We want to find the biaxial strain in the (001) plane at which the volume per atom of ZrTiPb2O6 (I4/m) reaches 13.58 Å³, within 0.03 Å³. To answer this, we run PET-OMat-S calculations in UPET. Calculations can be run only at the settings -1.6, -0.8, 0, +0.8 and +1.6 %.

At 0 %, the first calculation yields 13.45 Å³. The result is too low. Physics helps with the next choice here: stretching a crystal usually gives it more volume. Following this, we move to +0.8 %, which gives 13.59 Å³. Since this falls within the tolerance, the search ends after two runs. If we interpolate between the runs, the value 13.58 Å³ itself lies at about +0.743 %.